### Locating a wanted mean nearest-neighbour distance among crystals of space group R3m

The task is to find which of 11 crystals of space group R3m has a mean nearest-neighbour distance of 2.427 Å, to within 0.040 Å. Calculations with GFN1-xTB in tblite give the mean nearest-neighbour distance of one candidate at a time.

We already know the mean atomic mass of every candidate and list it below.

\begin{tabular}{lr}
\hline
candidate & mean atomic mass (u) \\
\hline
B7P3N4 & 16 \\
ZrSi4C5 & 26 \\
In5SbAs2P2 & 91 \\
In3BP4 & 60 \\
B5As2P3 & 30 \\
In4SbAsP2 & 90 \\
Al2Ga3SbAs4 & 68 \\
Ga6BiPO14 & 40 \\
Si3Ge4Sn & 62 \\
SiSn3 & 96 \\
B8As3PN4 & 25 \\
\hline
\end{tabular}

The search draws on a trend among crystals of space group R3m: in earlier results, those with a higher mean atomic mass mostly show a larger mean nearest-neighbour distance.

We begin with SiSn3 and obtain 2.653 Å. The value lies above the target, and In4SbAsP2, with a lower mean atomic mass of 90 u, comes next. The calculation yields 2.613 Å. A linear estimate calls for a mean atomic mass of about 62 u. The nearest candidate still untried is Si3Ge4Sn, at 62 u, and its result is 2.469 Å. The linear estimate from the two latest results points to a mean atomic mass near 54 u. The closest remaining candidate is In3BP4, at 60 u, which yields 2.369 Å. No untried candidate has a mean atomic mass between 60 u and 62 u, the range in which the results so far and the guiding rule place the wanted crystal. The search therefore ends here, after four runs. It comes closest to the target of 2.427 Å with Si3Ge4Sn, at 2.469 Å.